Which of these 14 crystals that contain molybdenum reaches a shear modulus of 133 GPa, within 3 GPa? Candidates are calculated singly with MACE-MPA-0 in MACE. Below, formation energy for each candidate, taken from earlier calculations.

```
candidate  structure  formation energy (eV/atom)
MoSn2         P6_422                       0.225
Zr3MoN4        P-6m2                      -1.291
FeMoB          P-62m                      -0.336
AlMo            Cmmm                      -0.124
ZrMoSi4           P2                      -0.443
Ti2FeMo         P2/m                      -0.080
TaNbMo          P3m1                      -0.078
CrMoP2         P-3m1                      -0.570
Ta3Co7Mo3        R3m                      -0.178
FePt2Mo         Pmmm                      -0.240
CoRe6Mo        P-6m2                       0.048
CoMoGe         P-62m                      -0.143
TiAlMoC       P6_3mc                      -0.524
IrMo            R-3m                      -0.101
```

Guide: in earlier results for crystals that contain molybdenum, the shear modulus is mostly lower where the formation energy is higher. Calculating AlMo first yields a shear modulus of 73 GPa. This is too low, so a crystal with a lower formation energy comes next: TiAlMoC, with a formation energy of -0.524 eV/atom. It gives 106 GPa. Since the value is too low, CrMoP2 follows, its formation energy being lower at -0.570 eV/atom. It yields 131 GPa. The search ends here: this crystal is the one sought, after three runs.